We wish to identify which of 12 crystals of three elements comes within 0.060 of a refractive index of 3.682. Each candidate is calculated separately in Quantum ESPRESSO 7.5 with PBEsol.

Before we begin, it is helpful to see the minimum direct gap of each candidate. The values in the table come from earlier calculations.

```
candidate         structure  minimum direct gap (eV)
K2PdF6                Fm-3m                    2.156
K2PtH4               I4/mmm                    2.654
KClO3                P2_1/m                    5.386
YAgSe2                 P3m1                    1.515
Cs3As2Cl9             P-3m1                    2.404
Al3AsP2                P3m1                    2.325
RbZnF3     cubic perovskite                    5.163
AlInS3                  R3c                    1.719
Ca2OsH6               Fm-3m                    2.656
Ga3AlN4                Amm2                    2.217
ZrSiO4               Pmc2_1                    3.025
TiSiC2                  R3m                    1.356
```

Within crystals of three elements, earlier results show that the refractive index is mostly lower when the minimum direct gap is larger. This observation guides the choice that follows.

We begin with K2PdF6. Its refractive index comes out as 1.542. This is too low, so we next choose a crystal with a smaller minimum direct gap: TiSiC2, whose minimum direct gap is 1.356 eV. It gives 3.644. The value of 3.644 for TiSiC2 lies within the tolerance, so no further candidates need to be calculated. The search took two runs.